### Pressure needed for a given mean nearest-neighbour distance in YScInN3 (C2/m)

This entry records a search for the pressure at which YScInN3 (C2/m) attains a mean nearest-neighbour distance of 2.2587 Å to within 0.0030 Å, using PET-MAD-S 1.6 in UPET. For this question the available runs cover 0, 4, 8, 12 and 16 GPa only.

The opening run is made at 0 GPa and comes out at 2.2960 Å. So far the result is too high. It is known that pressure usually brings the atoms closer together, so 8 GPa is the natural next step, and it gives 2.2694 Å.

A straight line through the last two runs reaches the target at about 11.2 GPa. The nearest available setting is 12 GPa, which gives 2.2570 Å. The result lies within the allowed deviation from the target, so the search ends after three runs.